## Finding the biaxial strain in the (0001) plane at which NbVC2 (P-6m2) reaches a given maximum zone-centre phonon frequency without LO shift

The task is to determine at which biaxial strain in the (0001) plane the maximum zone-centre phonon frequency without LO shift of NbVC2 (P-6m2) comes to 690.1 cm⁻¹ within 3.0 cm⁻¹. Each run is a PBEsol calculation in GPAW. We are restricted to the settings -3, -2, -1 and 0 %, and no other runs can be performed.

A first calculation at 0 % yields 650.9 cm⁻¹. The value from the first run, made at an extreme setting, is too low. Because no setting lies further out on that side, the search must turn toward the others, and the next run, with -1 %, gives 670.3 cm⁻¹. From a linear estimate through the last two runs, the target should lie near -2.0 %. The closest setting on offer is -2 %, which gives 691.5 cm⁻¹. So -2 % is the answer, with a value of 691.5 cm⁻¹, reached after three runs.